I wanted to find the biaxial strain in the (110) plane at which InP (zinc blende) has a density of 4.666 g/cm³ (tolerance 0.010 g/cm³), so I ran VASP with vdW-DF-cx at several settings. Any run I do has to be at one of -2, -1, 0, +1 and +2 %, as no other settings are possible.

I started at 0 % and got 4.724 g/cm³.

The value so far was too high. Since stretching a crystal usually lowers its density, I knew which side to go to, and the next run at +1 % gave 4.663 g/cm³.

That falls within the tolerance, so I did not need further runs. It took two runs in all.

From an interpolation between the runs, I'd put the point of exactly 4.666 g/cm³ at roughly +0.95 %.